Tuning the lattice parameter c of Si3GeC4 (R3m) by pressure

At which pressure does the lattice parameter c of Si3GeC4 (R3m) reach 34.157 Å, within 0.050 Å? Calculations with PBEsol in CP2K answer this. Values are available at 0, 5, 10, 15 and 20 GPa. Other settings have no entries.

The search begins at 0 GPa, with a result of 35.244 Å.

The current value is too high. The next setting is 10 GPa, because pressure usually shortens the lattice parameters. The result is 34.623 Å.

Still short of the target. We continue in the same direction to 15 GPa, which gives 34.375 Å.

A linear estimate places the target at about 19.4 GPa. So the next run is at 20 GPa, which gives 34.157 Å.

This is within the tolerance. The search ends here.

The table below lists all runs described above, in the order they were made.

```
pressure (GPa),c (Å)
0,35.244
10,34.623
15,34.375
20,34.157
```